Calculations with PET-OMAD-S in UPET are used to find the strain along [110] under uniaxial stress at which the volume per atom of LaCu2Si2 (I4/mmm) comes to 16.75 Å³, within 0.02 Å³. Runs are possible at 0, +1.5, +3 and +4.5 %, and not at any setting in between.

The search starts at 0 %, with a result of 16.52 Å³.
It is known that stretching a crystal usually gives it more volume. As the value obtained so far is too low, the search moves to +3 %, and the result there is 16.74 Å³.
This is close enough to the target to fall within the tolerance, and the search finishes with two runs.